For MnO2 (P4_2/mnm), the strain along [001] under uniaxial stress giving a volume per atom of 9.07 Å³ within 0.01 Å³ is located with PBEsol calculations in VASP. Runs exist for -1, 0, +1 and +2 % and for no other setting.

The calculation at 0 % comes first and gives 9.04 Å³.

The result is too low. It is known that stretching a crystal usually gives it more volume, which points to +2 %. The run at +2 % gives 9.11 Å³.

A linear estimate from the last two runs puts the target at about +0.9 %. The nearest setting available is +1 %, which gives 9.07 Å³.

The target of 9.07 Å³ is thus met within tolerance, after three runs.